## Identification of a crystal of prescribed minimum optical phonon frequency among crystals of space group R3m

Among 8 crystals of space group R3m, the one with a minimum optical phonon frequency of 468 cm⁻¹, within 20 cm⁻¹, was sought. The minimum optical phonon frequency was calculated for one candidate at a time with r2SCAN+D3(BJ) in the unnamed code.

For each candidate, the mean nearest-neighbour distance is known from previous calculations and is shown in the table below.

| candidate | mean nearest-neighbour distance (Å) |
|---|---|
| CrO2 | 1.89 |
| MoSe2 | 2.52 |
| SnSe2 | 2.77 |
| MoO2 | 2.02 |
| InS | 2.52 |
| MoS2 | 2.40 |
| TiSe2 | 2.57 |
| GaSe | 2.44 |

The selection was guided by earlier results for crystals of space group R3m, in which a larger mean nearest-neighbour distance is mostly accompanied by a lower minimum optical phonon frequency. A value of 57 cm⁻¹ was obtained for the first candidate, SnSe2. As the value fell short of the target, MoO2, whose mean nearest-neighbour distance is smaller at 2.02 Å, was calculated next and gave 480 cm⁻¹. This crystal is thus the one that was looked for, and no further candidates were calculated.